15 crystals with the antifluorite structure are candidates. Goal: density 10.02 g/cm³ within 0.30 g/cm³. The density of each is computed in turn with r2SCAN in VASP. Candidates and their known mean atomic mass:

| candidate | mean atomic mass (u) |
|---|---|
| Li2Se | 31.0 |
| Ca2P | 37.0 |
| In2Au | 142.2 |
| Li2S | 15.3 |
| Al2O | 23.3 |
| In2Sb | 117.1 |
| Be2Sn | 45.6 |
| Tl2I | 178.6 |
| K2S | 36.8 |
| Hf2Si | 128.4 |
| Zn2C | 47.6 |
| Si2Ge | 42.9 |
| Na2S | 26.0 |
| Be2Ge | 30.2 |
| Cu2Te | 84.9 |

Guide for the choice: in earlier results on crystals with the antifluorite structure, those with a higher mean atomic mass mostly had a higher density. Candidate 1, Al2O: density 2.63 g/cm³. The value is too low. In2Au, with a higher mean atomic mass of 142.2 u, comes next and gives 9.92 g/cm³. With a target of 10.02 g/cm³, this crystal meets the criterion, and no further crystals are needed.